Finding the biaxial strain in the (0001) plane at which Bi3Te2Se (P3m1) reaches a target volume per atom

Using LDA in CP2K, I look for the biaxial strain in the (0001) plane at which Bi3Te2Se (P3m1) reaches a volume per atom of 31.257 Å³, within 0.030 Å³. I can run calculations only at the following settings: -1, -0.5, 0, +0.5 and +1 %.

Run one, at 0 %: 31.381 Å³. So far the result is too high. Because stretching a crystal usually gives it more volume, the next run used -0.5 %. It gives 31.246 Å³. That is within the tolerance, so the search ends here. By interpolation, the setting for exactly 31.257 Å³ is about -0.459 %.